Screening crystals of two elements by band gap

Here the target is a band gap of 2.520 eV, within 0.200 eV. There are 13 crystals of two elements to choose from. We work through them one at a time with PBE+D3(BJ) in SIESTA. The mean atomic mass of each candidate is known in advance. Here it is.

```
candidate,mean atomic mass (u)
ZnCl2 (R-3m),45
CdS (wurtzite),72
CdI2 (P3m1),122
BaS (rock salt),85
MgSe (zinc blende),52
CdSe (zinc blende),96
SiO2 (rutile),20
ZnS (R3m),49
AlSb (zinc blende),74
KI (rock salt),83
GaP (zinc blende),50
HgTe (zinc blende),164
Al2Se3 (P-3m1),58
```

Among crystals of two elements, a higher mean atomic mass mostly goes with a smaller band gap. We use this to choose the next candidate. GaP comes first. Its band gap is 1.668 eV. A lower mean atomic mass should bring the value up. So we try SiO2, at 20 u. The result is 5.034 eV. The last two results, joined by a straight line, point to a mean atomic mass of roughly 42 u. Next: ZnCl2 (45 u), result 4.471 eV. Too high. The next candidate should have a higher mean atomic mass. We take ZnS (49 u), which gives 2.401 eV. The search ends with ZnS, at 2.401 eV, after four runs.